Which of 8 crystals of space group P4/mmm that contain nitrogen had a lattice parameter a of 3.032 Å, within 0.007 Å? To find out, we calculated the lattice parameter a of one candidate at a time, using r2SCAN+D3(BJ)-ATM in the unnamed code. Before starting, we collected the known mean atomic mass of each candidate in a table.

```
candidate	mean atomic mass (u)
ZrNbCN	52.54
NbV3N4	37.72
NbMo3N4	54.60
ScAlN2	24.99
Sc3InN4	38.21
Ti3NbN4	36.57
ScInN2	46.95
Zr3NbN4	52.83
```

We used a trend seen in earlier results for crystals of space group P4/mmm that contain nitrogen: those with a higher mean atomic mass mostly had a larger lattice parameter a. This guided which candidate we picked.

As the first candidate we took Sc3InN4. The result was 3.198 Å.

Since the value was too high, the next candidate needed a lower mean atomic mass. We took ScAlN2 (24.99 u), which gave 3.037 Å.

This crystal met the target of 3.032 Å within the tolerance, so we stopped.